My question here is simple: what biaxial strain in its plane brings the mean nearest-neighbour distance of GeS (single layer) to 2.420 Å, give or take 0.001 Å? To find out, I ran PBE calculations in GPAW 26.7.0. I could only run the calculations at -3, -1.5, 0, +1.5 and +3 %, so the answer has to come from those settings.

The first calculation, at 0 %, comes out at 2.423 Å.
The result is too high, and I do not yet know which way to turn. At +1.5 %, I get 2.420 Å.
This is within the tolerance, so the search is over.